# Finding the biaxial strain in the (100) plane that gives MnFe2Ni3 (Pmmm) the net spin moment per atom I want

Which biaxial strain in the (100) plane brings the net spin moment per atom of MnFe2Ni3 (Pmmm) to 1.38 μB, within 0.01 μB, can be answered with PBEsol calculations in Quantum ESPRESSO, and that is what was done here. Keep in mind that the available settings are limited to -3.6, -2.4, -1.2 and 0 %.

Starting at 0 %, the calculation yields 1.43 μB. The first run used the setting at the very end of the range, and its result was too high, so the search continued with the settings on the only side left, beginning with −2.4 %. It gave 1.33 μB. From a straight line through the last two runs, the target should be met at around −1.2 %. The closest setting is −1.2 %, and it gives 1.37 μB. That falls within the tolerance, so no further runs are needed.

To keep track of everything, I have put all the runs in one table, in the order they were done.

| strain (%) | net moment per atom (μB) |
|---|---|
| 0 | 1.43 |
| −2.4 | 1.33 |
| −1.2 | 1.37 |